Among 8 crystals that contain palladium, we want the one that reaches a density of states near the Fermi level of 1.5 states/eV per atom, within 0.1 states/eV per atom. We compute the density of states near the Fermi level with PBEsol in GPAW 26.7.0, one crystal after another.

Here is the volume per atom for each candidate, taken from earlier calculations.

```
candidate              volume per atom (Å³)
MgPdSb (half-Heusler)                  20.5
TiCu2Pd (P4/mmm)                       13.5
CuAuPdSn (P3m1)                        18.3
Ag6AuPd (P4/mmm)                       16.4
Pd4Bi3Sb (P-6m2)                       21.6
Ni3Pd (Cu3Au type)                     11.6
NiCuPdSn (Pmm2)                        14.0
Ti2NiPdSi4 (Pm)                        13.9
```

If we look at earlier results for crystals that contain palladium, a larger volume per atom mostly comes with a lower density of states near the Fermi level. We choose the next candidate with that in mind.

We start with NiCuPdSn, and its density of states near the Fermi level comes out at 0.5 states/eV per atom.

Since we're below the target, we try Ni3Pd, with its smaller volume per atom of 11.6 Å³. It gives 1.6 states/eV per atom.

That matches what we want, so this crystal is our answer.